In this section, the strain along [001] under uniaxial stress was sought at which the band gap of Al2InSbAs2 (Imm2) reached 1.095 eV to within 0.007 eV. The runs were made with HSE06 in PySCF 2.15.1. The crystal structures had been relaxed beforehand with r2SCAN. Only the settings -3, -2, -1 and 0 % were open to calculation.

At 0 %, the first calculation yielded 1.081 eV. A value that was too low came from the first run, which had used the outermost setting. This left settings on a single side, and the run with -2 % that came next gave 1.150 eV.

With the target between the values at -2 % and 0 %, the search continued at -1 %, in between, where it gave 1.118 eV. The search ended without success. Between the neighbouring settings -1 % and 0 % the result crossed the target of 1.095 eV, but both values lay outside the tolerance. The nearer of the two was 0 %, at 1.081 eV, and a straight line between them gave about -0.4 % for the target.